Which biaxial strain in the (001) plane brings the mean nearest-neighbour distance of Al3In2As5 (C2) to 2.4818 Å, within 0.0008 Å? PET-MAD-S 1.6 calculations in UPET 0.3.1 are made at several settings to find out. The available settings are limited to -1.5, -1, -0.5 and 0 %.

At 0 %, the first result is 2.4926 Å. So far the value was too high. The next setting, -1 %, lies on the side indicated by the fact that stretching a crystal usually moves its atoms apart. Its result was 2.4817 Å. This lies within the tolerance of the target, so the search ends. Interpolating between the runs places exactly 2.4818 Å at about -0.991 %.